Target: a Poisson's ratio of 0.184 for Li2S (antifluorite), within 0.002. The share of S replaced by Te is varied. Runs use PBEsol in Quantum ESPRESSO 7.5. Runs are available only at 0, 25, 75 and 100 %.

First run: 75 %, giving 0.209. The result is too high. One point does not give a direction. So the next run is at 100 %, giving 0.220.

A linear estimate from the last two runs puts the target at about 18 %. The next run is at 25 %, the nearest setting. Result: 0.196. The value moved the right way, not far enough. Going on to 0 % gives 0.185. This meets the target of 0.184. No further runs.